Which of 16 crystals of space group Imm2 that contain carbon has a density of 4.87 g/cm³, within 0.30 g/cm³? To answer this, the candidates are calculated one at a time with SevenNet-l3i5 in SevenNet 0.13.0. For each candidate, the known mean atomic mass is listed below.

| candidate | mean atomic mass (u) |
|---|---|
| ZrSi2Ge2C | 50.8 |
| Ti2WMoCN | 66.9 |
| TaSi2C3 | 45.5 |
| TiTaSiC3 | 48.8 |
| Si2Ge2SnC | 55.4 |
| Si2GeSnC2 | 45.3 |
| NbSi2C3 | 30.9 |
| Hf2TiCN2 | 74.1 |
| TiTaNbC3 | 59.6 |
| Zr2NbCN2 | 52.6 |
| TiTaWC3 | 74.8 |
| Si2Ge2PbC | 70.1 |
| SiC | 20.0 |
| Zr2HfCN2 | 66.8 |
| NaLiC2 | 13.5 |
| TiTaVC3 | 52.6 |

For crystals of space group Imm2 that contain carbon, a higher mean atomic mass mostly goes with a higher density. The search uses this as a guide. The search starts with Zr2NbCN2. It gives 7.20 g/cm³. Since this is too high, NbSi2C3 is chosen next. Its mean atomic mass, 30.9 u, is lower. It gives 4.43 g/cm³. Since this is too low, Si2GeSnC2 is chosen next. Its mean atomic mass, 45.3 u, is higher. It gives 4.98 g/cm³. That matches the target. No further crystal needs to be checked.